Among 10 crystals that contain magnesium, we looked for a heat capacity at 300 K of 23.60 J/(K·mol of atoms) to within 0.07 J/(K·mol of atoms), calculating one candidate at a time with PET-OMAD-S in UPET 0.3.1.

Earlier calculations had given the mean nearest-neighbour distance for every candidate, as shown in the following table.

```
candidate	mean nearest-neighbour distance (Å)
MgHgS2 (R3m)	2.47
MgHf2B6 (R-3m)	2.02
MgZn2Se3 (I-4m2)	2.47
BaMg2Si2 (I4/mmm)	2.77
Mg3Sb2 (P-3m1)	2.87
Mg2Pb (antifluorite)	2.96
Li2MgAg3 (P-3m1)	2.72
MgTe (rock salt)	2.95
Na4Mg3ZnAs4 (I-42m)	2.76
Mg8SiSn3 (Pm-3m)	2.82
```

We used a trend from earlier results for crystals that contain magnesium: those with a larger mean nearest-neighbour distance mostly have a higher heat capacity at 300 K. The search began with Li2MgAg3. Its heat capacity at 300 K was 23.98 J/(K·mol of atoms). The value was above the target. We moved to a smaller mean nearest-neighbour distance and took MgZn2Se3 (2.47 Å), which gave 23.55 J/(K·mol of atoms). That matched the target of 23.60 J/(K·mol of atoms), and no further crystals were checked.